**Screening of crystals of space group Pm-3m for a given elastic constant C44**

We screen 13 crystals of space group Pm-3m for an elastic constant C44 of 69.69 GPa, with a tolerance of 3.00 GPa. Each calculation uses PET-MAD-S 1.6 in UPET and treats a single candidate. For each candidate, the mean nearest-neighbour distance is known from previous calculations. These values are shown below.

\begin{tabular}{lr}
\hline
candidate & mean nearest-neighbour distance (Å) \\
\hline
Ca3TeC & 2.70 \\
Ga3InN4 & 2.17 \\
Y3AlP4 & 2.80 \\
La3YC & 2.89 \\
Ta3NbC4 & 2.23 \\
Y3GaP4 & 2.81 \\
Sc3AgN & 2.38 \\
Y3TlP4 & 2.85 \\
Ba3CdF8 & 2.49 \\
As & 2.71 \\
SnPb3SeS3 & 3.00 \\
Y3InP4 & 2.83 \\
Sc3SnC & 2.45 \\
\hline
\end{tabular}

In earlier results for crystals of space group Pm-3m, a larger mean nearest-neighbour distance usually accompanies a lower elastic constant C44. Candidates are chosen with this in mind. We compute La3YC first and obtain 14.65 GPa. Since the value is below the target, we try Ba3CdF8, with a smaller mean nearest-neighbour distance of 2.49 Å. This gives 16.89 GPa. The result is too low. We therefore pick a crystal with a smaller mean nearest-neighbour distance: Ga3InN4, at 2.17 Å. It gives 185.29 GPa. Fitting a straight line to the last two results gives a mean nearest-neighbour distance of about 2.39 Å. Of the candidates left, Sc3AgN lies closest with 2.38 Å. The calculation returns 72.28 GPa. This lies within the tolerance, so this crystal is the one looked for.